Which of 15 crystals that contain hydrogen has an elastic constant C33 of 32 GPa, within 4 GPa? The elastic constant C33 is calculated for one candidate at a time with SevenNet-l3i5+D3(BJ) in SevenNet 0.13.0.

The mean nearest-neighbour distance of each candidate is known from earlier calculations and is listed in the table below.

| candidate | structure | mean nearest-neighbour distance (Å) |
|---|---|---|
| RbGaH8N4 | P4/n | 1.22 |
| LaH2F | P6/mmm | 2.33 |
| RbNaHI | P4mm | 2.69 |
| HS | P4_12_12 | 1.36 |
| Li3AgH4 | R-3m | 2.03 |
| RbInH8N4 | P4/n | 1.24 |
| Na2InH4BrO4 | P4/nmm | 1.43 |
| HO | P4_12_12 | 1.01 |
| KCdHCO3 | P-6m2 | 1.66 |
| BaGaBH2O3 | P6_3/m | 1.67 |
| Na2InH4O4F | P4/nmm | 1.37 |
| CeCuSnH | P-3m1 | 2.17 |
| Na2InH4IO4 | P4/nmm | 1.45 |
| CeCuGeH | P-3m1 | 2.13 |
| CeCuSiH | P-3m1 | 2.11 |

Among crystals that contain hydrogen, a larger mean nearest-neighbour distance has mostly gone together with a higher elastic constant C33 in earlier results. The search uses this as a guide.

The first candidate is HS, with an elastic constant C33 of 19 GPa. The value is too low, so the search turns to a larger mean nearest-neighbour distance: Na2InH4IO4, at 1.45 Å, gives 46 GPa. Because the last result exceeds the target, Na2InH4O4F is taken next for its smaller mean nearest-neighbour distance of 1.37 Å. Its result is 30 GPa. The result matches the target of 32 GPa within the tolerance, and this crystal is the one sought. The search ends after three runs.